This search looks among 11 crystals of two elements for a minimum direct gap of 2.115 eV, within 0.200 eV, calculating one candidate at a time with HSE06@PBE in GPAW. PBEsol was used beforehand to relax the crystal structures.

The table lists the mean atomic mass of each candidate, which is already known.

```
candidate          mean atomic mass (u)
CdTe2 (Pa-3)                        123
BeSe (wurtzite)                      44
GeF2 (P2_12_12_1)                    37
HfO2 (Pa-3)                          70
IrP2 (P2_1/c)                        85
Si11Ge (Cm)                          32
WO3 (P4/nmm)                         58
Ta3N5 (Cmcm)                         77
Rb2S3 (Cmc2_1)                       53
CaC2 (P-1)                           21
HgTe (P3_221)                       164
```

The choice is guided by earlier results for crystals of two elements: those with a higher mean atomic mass mostly have a smaller minimum direct gap. The first candidate is HgTe, with a minimum direct gap of 0.911 eV. IrP2 follows, as its mean atomic mass of 85 u is lower and the last result was too low. The result is 2.200 eV. With the target of 2.115 eV met within the tolerance, this crystal is the one that was looked for.